At which biaxial strain in the (0001) plane does AlF3 (R-3c) reach a minimum direct gap of 7.629 eV, within 0.010 eV? We answer that by running PBEsol calculations in VASP 6.6.1. The runs are limited to 0, +1, +2 and +3 %, with nothing in between.

The first run, at 0 %, gives 7.779 eV.

Too high on the first try, and that was at the end of the range, so there is nothing further in that direction. We go to +2 %, which comes out at 7.629 eV. That's within the tolerance of the target, so we can stop here.